The question is at which thickness of a film with (110) faces the minimum direct gap of GaP (zinc blende) reaches 1.843 eV, within 0.020 eV. We answer it with PBE calculations in CP2K 2026.2. We took the structures as relaxed with PBEsol and then ran the calculations on them. We can only run the calculation at a fixed set of settings, namely 3.9, 7.7, 11.6 and 15.4 Å.

So first we try 3.9 Å. That gives 2.083 eV. So the opening run was at the edge of the range, and it gave too high a value. There is no room to go further out, which means every remaining candidate is on one side. We take 11.6 Å next and get 1.773 eV.

Since the target falls between what we got at 3.9 Å and at 11.6 Å, the next run is at 7.7 Å, in between. That gives 1.835 eV. That meets the target of 1.843 eV within the tolerance. The search took three runs in total.